For NiPtSi2 (Pmn2_1), the biaxial strain in the (100) plane is sought that yields a density of 9.274 g/cm³, with a tolerance of 0.010 g/cm³. Answers are obtained from PBE calculations carried out with the unnamed plane-wave code. The available runs are restricted to settings of -1.6, -0.8, 0, +0.8 and +1.6 %.

An initial calculation at +1.6 % yields 9.165 g/cm³. The current value is too low. As stretching a crystal usually lowers its density, the appropriate next setting is +0.8 %, for which the calculation returned 9.209 g/cm³.

The direction was right but the step too small. A run at 0 %, further along, gives 9.267 g/cm³. The value thus meets the target of 9.274 g/cm³ within the stated tolerance, and the search ends here after three runs.